Our aim is to find the pressure at which TiSnTe4 (P-3m1) has a density of 6.840 g/cm³, within 0.040 g/cm³. To this end we carry out a series of r2SCAN+rVV10 calculations in VASP. Here the choice is limited: a run can be performed at 0, 1.5, 3, 4.5 and 6 GPa, and at no other setting.

We begin at 0 GPa, where the calculation yields 6.188 g/cm³. So far the result is too low. Physics tells us that pressure raises the density, and following that hint we move to 3 GPa, where the value comes out at 6.727 g/cm³. Since the last step helped but did not reach the target, we go further, to 4.5 GPa, where the calculation gives 6.921 g/cm³. The target of 6.840 g/cm³ falls between the results for 3 GPa and 4.5 GPa, two adjacent settings, and neither is close enough to count. We therefore report the closer one, 4.5 GPa, with 6.921 g/cm³, and note that a linear estimate puts the target at about 3.9 GPa.